I go through 12 films with (110) faces that contain tellurium one by one, calculating the work function with PBEsol in VASP 6.6.1, until one is within 0.080 eV of 2.777 eV.

For each candidate the mean nearest-neighbour distance is already known from earlier calculations, as follows.

```
candidate         crystal structure                     film  mean nearest-neighbour distance (Å)
GeBiTe2(110)                   P2/m                    9.2 Å                               2.8883
LaTe(110)                 rock salt                    6.8 Å                               3.1195
Eu2TeS(110)                  P4/mmm                    9.1 Å                               2.9359
Eu2TeSe(110)                 P4/mmm                    6.2 Å                               3.0026
ReTe2(110)                     Pa-3                    9.2 Å                               2.6082
TeSe(110)                    P4/mmm                   11.6 Å                               2.8652
LiGaCuPTe(110)                    –  10 Å, Cu at the surface                               2.4413
PtReTe2S2(110)                 Imm2                    5.1 Å                               2.3960
TaTe4(110)                        –   9 Å, Te at the surface                               2.8322
InTe(110)                         –  13 Å, In at the surface                               3.0093
In2PbTe3(110)                     –  13 Å, Pb at the surface                               3.0187
Zn2SnPb3Te6(110)                  –  10 Å, Zn at the surface                               3.0262
```

I go by a trend from earlier results for films with (110) faces that contain tellurium: the ones with a larger mean nearest-neighbour distance mostly have a smaller work function.

I begin with ReTe2(110) and get 4.560 eV. Since the value is too high, I pick LaTe(110), whose mean nearest-neighbour distance is larger at 3.1195 Å. Result: 2.748 eV. This is the crystal sought. Search finished after two runs.